## Finding a crystal with a given mean nearest-neighbour distance among crystals of three elements

The question is which of 14 crystals of three elements reaches a mean nearest-neighbour distance of 2.6601 Å, to within 0.0400 Å. Each candidate is calculated separately with PET-OMat-S, using UPET.

We already know the mean atomic mass of each candidate. These values are listed here.

\begin{tabular}{lrr}
\hline
candidate & structure & mean atomic mass (u) \\
\hline
VAlO4 & P-42\_1m & 23.7 \\
CaLiN & Pnma & 20.3 \\
Y3ScAu4 & Im-3m & 137.4 \\
FeNiO2 & Fd-3m & 36.6 \\
NaAlGe & P4/nmm & 40.9 \\
Co4SiGe3 & Pm & 60.2 \\
TaNb2P3 & C2/m & 76.6 \\
CsLaAs & Imm2 & 115.6 \\
Ni3Cu3Ir2 & P2/m & 93.9 \\
TaNbN2 & P-6 & 75.5 \\
InNiAg & P6\_3/mmc & 93.8 \\
Cd5Te4Se & C2/m & 115.1 \\
GaPt6Sn & P4/mmm & 169.9 \\
V2CrRh5 & Amm2 & 83.6 \\
\hline
\end{tabular}

To decide which candidate to try, we use what is known about crystals of three elements. Earlier results show that those with a higher mean atomic mass mostly have a larger mean nearest-neighbour distance. The first calculation is for Y3ScAu4 and gives 3.0811 Å. This is too high, so the next candidate should have a lower mean atomic mass. We take InNiAg, whose mean atomic mass is 93.8 u. It gives 2.6939 Å. No further crystals need to be checked, because this result is within the tolerance. This crystal is the one that was looked for.